**Which pressure brings Zr2Ni (I4/mcm) to the wanted basal-plane Drude plasma energy**

You wanted to know at which pressure Zr2Ni (I4/mcm) has a basal-plane Drude plasma energy of 3.641 eV, to within 0.020 eV. I ran r2SCAN in the unnamed code at several settings to find out. The setup allows runs at 0, 1.5, 3 and 6 GPa, but not at any other setting.

I started at 3 GPa, which gave 3.500 eV. Too low, but with only one run I couldn't tell which way to move. A second run at 6 GPa gave 3.644 eV. That was close enough, so the search ended after two runs.